Searching over shear strain between [001] and [010] for a target mean nearest-neighbour distance in NiAg5Sn2 (Pmm2)

For NiAg5Sn2 (Pmm2), we look for the shear strain between [001] and [010] that gives a mean nearest-neighbour distance of 2.805 Å (within 0.001 Å). Calculations with PBEsol in SIESTA 5.4.2 will tell us. We can only run the calculation at a fixed set of settings. These are 0, +2.25, +4.5 and +6.75 %.

Our starting point is 0 %. There the value is 2.811 Å.

We started at the extreme setting. The value was too high. So we can only move in one direction, and +4.5 % comes next. It gives 2.797 Å.

From a straight line through the last two results, we expect the target near +1.9 %. The nearest setting on offer is +2.25 %. There we get 2.805 Å.

That is within the tolerance, so the search ends.